**A target bulk modulus for Si (diamond) and the share of Si replaced by Ge that yields it**

We vary the share of Si replaced by Ge for Si (diamond). The goal is a bulk modulus of 94.17 GPa, within 1.00 GPa. The calculations use PBEsol in the unnamed code. The runs are limited to 0, 25, 50, 87.5 and 100 %.

The first setting tried is 87.5 %. It yields 71.03 GPa. We are below the target. With one run, the trend is unknown. The next run is at 50 % and gives 80.90 GPa.

We moved toward the target but did not reach it. We continue to 0 %. This gives 93.77 GPa. This result matches 94.17 GPa within the tolerance. So the search is complete.